Question: at which pressure does the density of states near the Fermi level of GaCo (CsCl type) reach 0.573 states/eV per atom, within 0.004 states/eV per atom? Calculations with r2SCAN in the unnamed code are used to find out. The available settings are 0, 5, 10, 15 and 20 GPa, and no others can be run.

Starting at 0 GPa, the calculation gives 0.621 states/eV per atom.

With the first run at the end of the range and the result too high, the search can only go one way. 10 GPa comes next and gives 0.573 states/eV per atom. Target reached, and the search ends after two runs.